Which of the films with (10-10) faces has the wanted surface energy

The question is this. Which of 11 films with (10-10) faces has a surface energy of 1.39 J/m², within 0.06 J/m²? The surface energy is calculated for one candidate at a time, with EAM in LAMMPS.

The mean nearest-neighbour distance of each candidate is known from earlier calculations. The values are listed below.

| candidate | crystal structure | film | mean nearest-neighbour distance (Å) |
|---|---|---|---|
| Al3CoNi2(10-10) | P-3m1 | 14.0 Å | 2.430 |
| Mg5Au(10-10) | R32 | 4.6 Å | 2.962 |
| ZrTi(10-10) | P-3m1 | 10.5 Å | 2.951 |
| Ni2Cu7(10-10) | P-31m | 11.2 Å | 2.511 |
| Re(10-10) | hcp | 11.9 Å | 2.715 |
| WMo2(10-10) | CdI2 type | 15.4 Å | 2.700 |
| NiCu2Ag(10-10) | P-3m1 | 6.9 Å | 2.533 |
| TaCo2(10-10) | P6_3/mmc | 12.4 Å | 2.473 |
| Fe3Co3NiPd2(10-10) | P31m | 15.4 Å | 2.499 |
| Al3Ni2(10-10) | P-3m1 | 10.5 Å | 2.417 |
| Al3Cu(10-10) | P-3m1 | 4.8 Å | 2.568 |

Among films with (10-10) faces, a larger mean nearest-neighbour distance mostly goes with a lower surface energy. We use this to guide the search. A first calculation, for Al3Cu(10-10), gives a surface energy of 0.98 J/m². The value is too low. A smaller mean nearest-neighbour distance is called for, so Al3CoNi2(10-10) comes next (2.430 Å). The result is 2.58 J/m². A linear estimate from the last two results points to a mean nearest-neighbour distance near 2.533 Å. The closest candidate left is NiCu2Ag(10-10), with 2.533 Å. Its value is 1.22 J/m². A straight line through the last two results puts the target at a mean nearest-neighbour distance of about 2.520 Å. Of the remaining candidates, Ni2Cu7(10-10) comes nearest, at 2.511 Å. It gives 2.43 J/m². The search ends here without a match. The results so far, together with the rule that guided the search, place the wanted crystal at a mean nearest-neighbour distance between 2.511 Å and 2.533 Å. None of the untried candidates lies in that range. The closest result was that of NiCu2Ag(10-10), at 1.22 J/m².